**Searching over the biaxial strain in the (0001) plane for a target longitudinal speed of sound in GaN (wurtzite)**

Our question concerns GaN (wurtzite): for which biaxial strain in the (0001) plane is its longitudinal speed of sound equal to 7.441 km/s, within a tolerance of 0.010 km/s? We answer it by calculation, using Quantum ESPRESSO 7.5 with PBEsol. The calculations can be carried out only at the following settings: -2.25, -1.5, -0.75 and 0 %.

At -2.25 %, the calculated value is 7.567 km/s. Since the first run sat at the edge of the available settings and its value was too high, the remaining settings all lie on one side. Of these, -1.5 % is tried next and gives 7.508 km/s. A straight line through the last two results reaches the target at about -0.65 %. The nearest available setting is -0.75 %, which gives 7.446 km/s. With this result the target is met within the tolerance. In total the search required three runs.

The table below lists all the runs described above, in the order in which they were carried out.

| strain (%) | longitudinal speed of sound (km/s) |
|---|---|
| -2.25 | 7.567 |
| -1.5 | 7.508 |
| -0.75 | 7.446 |